Which of 12 point defects in crystals that contain carbon has a change in volume per atom of 1.0 %, within 0.2 %? You calculate the change in volume per atom for one candidate at a time with PBE+D3(BJ) in CP2K. Previous calculations supply the distance to the site's neighbours of all candidates, listed below.

```json
[
  {"candidate": "Si3C2", "crystal structure": "Cm", "defect": "16.7% B", "mean distance to neighbours (Å)": 1.5988},
  {"candidate": "CuC2S2N2", "crystal structure": "P-1", "defect": "25% B", "mean distance to neighbours (Å)": 1.2961},
  {"candidate": "Si5Ge2C3", "crystal structure": "I-4m2", "defect": "16.7% N", "mean distance to neighbours (Å)": 1.9463},
  {"candidate": "Si4GeC5", "crystal structure": "Imm2", "defect": "12.5% B", "mean distance to neighbours (Å)": 1.7312},
  {"candidate": "Ge3C", "crystal structure": "P3m1", "defect": "Bi-doped, cell of 32 atoms", "mean distance to neighbours (Å)": 2.7465},
  {"candidate": "Si3GeC2", "crystal structure": "P3m1", "defect": "Bi-doped, cell of 24 atoms", "mean distance to neighbours (Å)": 2.3460},
  {"candidate": "Si3Ge4Sn3C2", "crystal structure": "Pmm2", "defect": "25% As", "mean distance to neighbours (Å)": 2.5412},
  {"candidate": "LiC6", "crystal structure": "P6/mmm", "defect": "2.78% B", "mean distance to neighbours (Å)": 1.4879},
  {"candidate": "SiSnC2", "crystal structure": "P3m1", "defect": "Sb-doped, cell of 32 atoms", "mean distance to neighbours (Å)": 2.1017},
  {"candidate": "Si3Ge2C", "crystal structure": "I-4m2", "defect": "P-doped, cell of 30 atoms", "mean distance to neighbours (Å)": 2.4227},
  {"candidate": "Si4PbC5", "crystal structure": "R3m", "defect": "Ge-doped, cell of 40 atoms", "mean distance to neighbours (Å)": 2.0033},
  {"candidate": "SnGeSiC", "crystal structure": "R3m", "defect": "Bi-doped, cell of 28 atoms", "mean distance to neighbours (Å)": 2.4800}
]
```

We pick candidates with a simple rule that holds for point defects in crystals that contain carbon: a larger distance to the site's neighbours usually comes with a larger change in volume per atom.

You start with Si3C2 with 16.7% B, which gives −7.8 %. Since the value falls short of the target, Bi-doped Ge3C comes next, with a larger distance to the site's neighbours of 2.7465 Å. It gives 1.3 %. A straight line through the two latest results reaches the target at a distance to the site's neighbours of about 2.7087 Å. The best match left is Si3Ge4Sn3C2 with 25% As (2.5412 Å), and it yields 0.9 %. The value is close enough to 1.0 %, so this crystal is the answer.